At which share of Sn replaced by Ge does the mean nearest-neighbour distance of SnC (wurtzite) reach 2.01 Å, within 0.01 Å? Calculations with LDA in GPAW 26.7.0 are used to find out. The accessible settings are limited to 0, 16.7, 50, 83.3 and 100 %.

The first run, at 16.7 %, gives 2.07 Å. The result lies above the target. To learn which way to move, a second run is made at 0 %. It gives 2.15 Å. Since the value moved away from the target, the direction is reversed. At 50 % the result is 2.01 Å. With the target at 2.01 Å, the result falls within the tolerance. The search therefore stops.